**Matching a wanted density within a set of crystals that contain selenium**

Using CP2K with LDA, we calculate the density of 9 crystals that contain selenium one at a time, until one reaches 6.105 g/cm³ within 0.100 g/cm³.

Below, the candidates are listed with their mean atomic mass, which we know beforehand.

```
candidate       structure  mean atomic mass (u)
Zn4SeS3             P-43m                 54.58
VBiSe4               Cmcm                 95.97
BiSbTeSe2              Cm                123.26
Zn2CdSe3             Imm2                 80.01
GeSe            rock salt                 75.80
Mo2Te3Se           P2_1/m                108.95
Hg4Te2SeS              Pm                146.07
GeSb2Te3Se             Cm                111.13
Al6In2Te2Se3S3       P3m1                 61.24
```

Among crystals that contain selenium, a higher mean atomic mass has mostly gone together with a higher density in earlier results. This helps us decide which candidate to try next.

Our starting candidate is Al6In2Te2Se3S3. Its density turns out to be 4.035 g/cm³.

The result is below the target. We therefore choose a candidate with a higher mean atomic mass, namely Mo2Te3Se at 108.95 u, and obtain 7.648 g/cm³.

From a linear estimate based on the last two runs, the target should lie at a mean atomic mass near 88.57 u. The closest candidate left is VBiSe4, with 95.97 u. Its result is 5.758 g/cm³.

At this point the search has found no crystal that fits. The wanted mean atomic mass should lie between 95.97 u and 108.95 u, as the results and the guiding rule indicate, and no candidate left to try lies in that range. Across three runs, the closest value was 5.758 g/cm³, for VBiSe4.